Using PBE in the unnamed plane-wave code, I looked for the share of Si replaced by Ga that brings the lattice parameter b of Si6GeC5 (Cm) to 3.1497 Å, to within 0.0030 Å. I should say that runs are possible at 0, 5.56, 8.33 and 16.67 % and at nothing in between.

The first run, at 16.67 %, gave 3.1376 Å.

The first run was at one end of the available settings, and its result came out too low. That leaves only the settings on one side, so the next run used 8.33 %, which gives 3.1503 Å.

This result is close enough to 3.1497 Å, so no further runs are needed. The search took two runs in total.

Interpolating between the runs, exactly 3.1497 Å would be reached at about 8.72 %.